# Screening crystals that contain zinc for a target band gap

The 9 crystals that contain zinc are searched for a band gap of 1.3 eV, within 0.1 eV, by calculating one candidate at a time with PBE+D3(BJ) in GPAW. Structures had been relaxed with PBE before these calculations.

The mean atomic mass of each candidate is already known:

```json
[
  {"candidate": "ZnBi2S4", "structure": "I-42d", "mean atomic mass (u)": 87.4},
  {"candidate": "ZnBe3O4", "structure": "Amm2", "mean atomic mass (u)": 19.6},
  {"candidate": "Mg6ZnCdO8", "structure": "C2/m", "mean atomic mass (u)": 28.2},
  {"candidate": "ZnCdO2", "structure": "P4/mmm", "mean atomic mass (u)": 52.4},
  {"candidate": "Cs2ZnSnBr6", "structure": "I4/m", "mean atomic mass (u)": 92.9},
  {"candidate": "Zn3SiO5", "structure": "R3m", "mean atomic mass (u)": 33.8},
  {"candidate": "LiZnP", "structure": "half-Heusler", "mean atomic mass (u)": 34.4},
  {"candidate": "Mg5ZnO6", "structure": "C2/m", "mean atomic mass (u)": 23.6},
  {"candidate": "Zn4Te3Se", "structure": "P3m1", "mean atomic mass (u)": 90.4}
]
```

Among crystals that contain zinc, those with a higher mean atomic mass have mostly had a smaller band gap in earlier results, and the choice of candidates follows this.

ZnCdO2 comes first and gives 0.0 eV.

The result is too low, so ZnBe3O4 follows, with a lower mean atomic mass of 19.6 u. It yields 3.5 eV.

A straight line through the last two points calls for a mean atomic mass of about 40.2 u. LiZnP, whose mean atomic mass is 34.4 u, comes nearest and gives 1.3 eV.

The result is within the tolerance, and this crystal is the one sought.